Search over the biaxial strain in the (001) plane for Hf2SiN4 (I-42d), target strain normal to the plane 1.4 %, tolerance 0.2 %. Method PBE, program VASP. The calculations can be done at -2.4, -1.2, +1.2 and +2.4 % and at no other settings.

Run 1, at +1.2 %, gives −0.8 %. So far the value is too low. The next run uses −1.2 %, chosen because a crystal that is stretched in a plane usually gets thinner across it. It gives 0.9 %.

Straight-line estimate: −1.9 %. Next run at the nearest available setting, −2.4 %. Result 2.0 %. The target 1.4 % falls between the results of the neighbouring settings −2.4 % and −1.2 %. Neither is within tolerance. Best available: −1.2 %, 0.9 %. By linear interpolation the target would be reached near −1.7 %.